Finding the biaxial strain in the (0001) plane that gives ScGaIn2N4 (P3m1) the in-plane stress we want

The question here is at which biaxial strain in the (0001) plane the in-plane stress of ScGaIn2N4 (P3m1) reaches 3.577 GPa, within 0.400 GPa. We'll answer it with CHGNet 0.3.0 calculations in the chgnet package. Keep in mind that the choices are -2.4, -1.2, +1.2 and +2.4 %. We can't do a run at any other setting.

We start at -1.2 % and get -1.845 GPa. The value so far is too low, and we know that more stretching needs more tensile stress. That points us to +1.2 %, which gives 1.678 GPa.

The linear estimate from the last two runs puts the target at about +2.5 %. At +2.4 %, the nearest option, we get 3.491 GPa. This is close enough to 3.577 GPa, within the tolerance, so the search is done after three runs.

All the runs we just went through are collected below, in the order they were made.

| strain (%) | in-plane stress (GPa) |
|---|---|
| -1.2 | -1.845 |
| 1.2 | 1.678 |
| 2.4 | 3.491 |